Finding the pressure that gives ZrTaPb2O6 (P4/mmm) a desired mean nearest-neighbour distance

Suppose we need the mean nearest-neighbour distance of ZrTaPb2O6 (P4/mmm) to be 2.198 Å, within 0.002 Å. Calculations with MACE-MPA-0 in MACE tell us which pressure achieves this. Calculations are available only at the following settings: 0, 4, 8 and 12 GPa.

We begin at 12 GPa and obtain 2.169 Å. The value so far is too low. Since pressure usually brings the atoms closer together, the next setting to try is 8 GPa, which gives 2.182 Å.

A linear estimate from the last two points puts the target near 3.1 GPa, so we run at 4 GPa, the closest setting, and obtain 2.197 Å. Since this agrees with 2.198 Å within the tolerance, the search is complete after three runs.